We asked at which share of Ga replaced by In the mean nearest-neighbour distance of Al2Ga2AsP3 (Amm2) reaches 2.447 Å, to within 0.004 Å, and answered this with PBE calculations in VASP 6.6.1. Runs could be performed only at 0, 25, 50, 75 and 100 %.

The first run, at 100 %, gives 2.456 Å.
Because the first run was made at an extreme setting and its value came out too high, the search can move in one direction only. With 75 %, the result is 2.436 Å.
Settings 75 % and 100 % are adjacent, and their results enclose the target of 2.447 Å. Neither is close enough, however. The best available choice is 100 %, which gives 2.456 Å. Drawing a straight line between the two results, one would expect the target near 89 %.